# GeSn (I-4m2): finding the strain along [110] under uniaxial stress that gives a chosen volume per atom

At what strain along [110] under uniaxial stress does the volume per atom of GeSn (I-4m2) reach 22.790 Å³, within 0.020 Å³? Calculations with PBEsol in GPAW 26.7.0 answer this question. Runs are possible at 0, +1.2, +2.4 and +3.6 % and at no other setting.

The first run, at 0 %, gives 22.507 Å³.

At this stage the value is too low. Because stretching a crystal usually gives it more volume, the search moves to +2.4 %. The result is 22.778 Å³.

The result falls within the tolerance around the target. The search is complete after two runs.